# Finding the thickness of a film with (001) faces that gives ZrO2 (I4_1/amd) a chosen band gap

The band gap of ZrO2 (I4_1/amd) is to be brought to 3.159 eV, within 0.020 eV, by varying the thickness of a film with (001) faces. Each run is a PBE calculation in GPAW. Structures had been relaxed with PBEsol before these calculations. Only the settings 5.3, 8, 10.7 and 13.3 Å are available for runs.

The first run, at 5.3 Å, gives 3.621 eV. With the first run at the edge of the range already too high, the remaining candidates all lie on one side. The next is 8 Å, with 3.313 eV. Since the last step fell short, the search goes on to 13.3 Å, which gives 3.151 eV. That is within the tolerance. The search stops here, after three runs.